Which biaxial strain in its plane gives NbSe2 (single layer) a mean nearest-neighbour distance of 2.5929 Å, within 0.0020 Å? Calculations with PET-MAD-S 1.6, carried out in UPET, settle this. Calculations are available only at -2.4, -1.2, 0, +1.2 and +2.4 %.

The initial run is made at 0 % and gives 2.6083 Å.
So far the value is too high. The relevant fact is that stretching a crystal usually moves its atoms apart. Accordingly, −1.2 % is tried next. Its result is 2.5999 Å.
Fitting a straight line through the last two runs suggests about −2.2 %. At −2.4 %, the nearest available setting, the value is 2.5918 Å.
The target of 2.5929 Å is thus met within the tolerance. The search ends after three runs.